The aim was to find which of 12 crystals of three elements had a band gap of 3.969 eV, within 0.200 eV. The band gap was calculated with HSE06@PBE in GPAW 26.7.0, one candidate at a time. The geometries used here came from an earlier relaxation with PBE.

Each candidate was listed with its mean atomic mass, which was known beforehand.

```
candidate  structure  mean atomic mass (u)
Ga8As7P           Cm                    70
AlInO3           R32                    38
HfSO           P2_13                    76
Zn2TeS         P-4m2                    73
HfPbO4          Cmmm                    75
SrMgF4        Pmn2_1                    31
Ca2SiO4       I4/mmm                    25
Al6As5P           Cm                    47
Cs6I4O          R-3c                   120
ZrGeO4         I-4m2                    38
WMoO6           Amm2                    47
Pb6Te5O         C2/m                   158
```

Earlier results for crystals of three elements had shown that those with a higher mean atomic mass mostly had a smaller band gap. This guided the choice of candidates. WMoO6 was calculated first and gave 3.048 eV. Since the value was below the target, the search moved to a lower mean atomic mass with SrMgF4, at 31 u, which gave 8.218 eV. The value lay above the target. AlInO3, with a higher mean atomic mass of 38 u, was calculated next and gave 3.957 eV. This crystal met the tolerance, and the search stopped after three runs.